The mean nearest-neighbour distance of CdZnS2 (P3m1) as a function of biaxial strain in the (0001) plane: locating a target value

Our question concerns CdZnS2 (P3m1): which biaxial strain in the (0001) plane yields a mean nearest-neighbour distance of 2.3828 Å within 0.0010 Å? We proceed by running Stillinger-Weber calculations in LAMMPS. Since calculations could be done at -1, 0, +1 and +2 % only, the question must be answered among these values.

The first run, at -1 %, gives 2.3788 Å.

With the value too low, the relevant fact is that stretching a crystal usually moves its atoms apart. Accordingly the next run uses 0 %, giving 2.3855 Å. No available setting meets the tolerance. The neighbouring settings -1 % and 0 % bracket 2.3828 Å, yet both miss it. 0 % comes closest, with 2.3855 Å, and linear interpolation puts the target at roughly -0.4 %.